Among 11 crystals that contain indium, one with a Young's modulus of 287.8 GPa ± 5.0 GPa is sought. Each candidate is calculated in turn, using PET-OMat-S in UPET 0.3.1.

Mean nearest-neighbour distance from earlier calculations, by candidate:

```
candidate          mean nearest-neighbour distance (Å)
La2Sc2InN5 (C2/m)                               2.3263
In6SbAs2P3 (Cm)                                 2.6566
Al2InB3Sb5As (P1)                               2.3359
GaIn5As3P3 (P3m1)                               2.5780
Al5InP6 (P3m1)                                  2.3988
GaIn4Sb3As2 (R3m)                               2.7305
In2Ni3Sn2 (C2/m)                                2.6180
LuZnInNi (F-43m)                                2.8393
Sc3In2N5 (I4/mmm)                               2.2507
InPb (R-3m)                                     3.4530
VInC2 (R3m)                                     1.9603
```

Guide for the choice: in earlier results on crystals that contain indium, those with a larger mean nearest-neighbour distance mostly had a lower Young's modulus.

GaIn5As3P3 is calculated first: 74.0 GPa.

That is too low. Next comes a crystal with a smaller mean nearest-neighbour distance: Sc3In2N5, at 2.2507 Å. It gives 285.6 GPa.

This crystal is the one sought. Search complete.